We look for the pressure at which CaRuSeO2 (P4/mmm) has a volume per atom of 15.995 Å³, within 0.200 Å³. The runs use PBE in VASP. The available settings are 0, 5, 10 and 15 GPa. No other settings can be run.

At 0 GPa, the first run gives 16.271 Å³. The value so far is too high. Since pressure lowers the volume per atom, the next setting is 5 GPa. It gives 15.515 Å³. Neighbouring settings 0 GPa and 5 GPa bracket the target of 15.995 Å³. Neither result is close enough. The nearer one is 0 GPa, with 16.271 Å³. A straight line between them meets the target at about 1.8 GPa.